The aim is to establish, by LDA calculations in VASP, the shear strain between [001] and [110] at which the mean nearest-neighbour distance of MnFe3CoNi (P4mm) equals 2.3863 Å to within 0.0020 Å. For this study, calculations are possible at 0, +1.2, +2.4 and +3.6 % and at no other setting.

At +3.6 % the result is 2.3640 Å. The initial run was made at a limit of the range, and its value is below the target. With only one side left to explore, the next run is +1.2 %. The result is 2.3866 Å.

This is within tolerance of the target, so the search ends after two runs. Interpolated between runs, the setting for exactly 2.3863 Å is approximately +1.23 %.